One at a time, 11 crystals of three elements are calculated with MS2 in GPAW until one shows a band gap of 1.24 eV, within 0.09 eV. Structural relaxation preceded these calculations and was done with HSE06. Listed below is the mean atomic mass of every candidate, which is known in advance.

| candidate | structure | mean atomic mass (u) |
|---|---|---|
| ZrSnO4 | I4_1/a | 46 |
| TiSnO4 | I-4m2 | 38 |
| Sc2Sn2O7 | C2/m | 40 |
| IrSbSe | P2_13 | 131 |
| NaAlTe2 | I-42d | 76 |
| KTaO3 | Cmmm | 54 |
| TiGeO4 | I-4m2 | 31 |
| LaNbS4 | C2/c | 60 |
| YBiO3 | P3m1 | 69 |
| KGaO2 | R-3m | 35 |
| BaZrO3 | cubic perovskite | 55 |

Since earlier results for crystals of three elements show a higher mean atomic mass mostly going with a smaller band gap, the candidates are chosen accordingly. The search starts with ZrSnO4, which gives 3.75 eV. Too high a result calls for a higher mean atomic mass, and IrSbSe, with 131 u, gives 1.28 eV. Since this is within the tolerance of the target value, this crystal is the one that was looked for, found after two runs.